Adjusting share of Sb replaced by As to reach a chosen volume per atom in InSb (zinc blende)

Task: find the share of Sb replaced by As at which the volume per atom of InSb (zinc blende) reached 33.73 Å³, within 0.30 Å³. Calculations were run with r2SCAN in VASP. Runs were possible only at 0, 25, 50, 75 and 100 %.

A first calculation at 50 % gave 31.83 Å³. Too low. With only one point the direction was not known, so a second run followed at 25 %, giving 33.54 Å³. The run at 25 % gave 33.54 Å³, which met the target of 33.73 Å³. This took two runs.